### Using thickness of a film with (0001) faces to steer Mg (hcp) toward a chosen mean nearest-neighbour distance

Target: a mean nearest-neighbour distance of 3.175 Å for Mg (hcp), with a tolerance of 0.001 Å. The setting to vary is the thickness of a film with (0001) faces, and the calculations use PBEsol in VASP. The settings available for the runs are 5.2, 10.3, 15.5 and 20.6 Å, and no others.

Run one is at 15.5 Å. It gives 3.167 Å.

That is too low. One run does not show which way to go, so a second run follows at 5.2 Å. It gives 3.175 Å. This is within the tolerance, so the search ends here.